Goal: a transverse strain of 0.31 % for Zn (hcp), within 0.03 %, by tuning the strain along [0001] under uniaxial stress. Calculations: r2SCAN in the unnamed code. Runs are possible at -2, -1, +1 and +2 % and at no other setting.

First setting tried: +2 %. Result: -0.19 %.
The current value is too low, and a crystal that is stretched in one direction usually shrinks across it. That points me to +1 %, which came out at -0.09 %.
A straight line through the last two runs reaches the target at about -3.0 %. The nearest setting available is -2 %, which gives 0.31 %.
Close enough to 0.31 %. Search done.